The question is at which biaxial strain in the (0001) plane the minimum direct gap of WMoTe2Se2 (P3m1) reaches 1.04 eV, within 0.02 eV. I answer it with rev-vdW-DF2 calculations in VASP. The settings open to me are -2, -1, 0, +1 and +2 %. Nothing in between can be run.

Starting point: 0 %, with a result of 1.12 eV. Too high. A single run gives no direction, so I added a run at −1 % and got 1.22 eV. From the last two runs, a linear estimate points to about +0.8 %, so I chose +1 % as the nearest available setting. It gives 1.03 eV. The result is within tolerance of the target, so no further runs are needed. Total: three runs.

Below is a summary of each run mentioned so far, kept in the order they were made.

| strain (%) | minimum direct gap (eV) |
|---|---|
| 0 | 1.12 |
| −1 | 1.22 |
| 1 | 1.03 |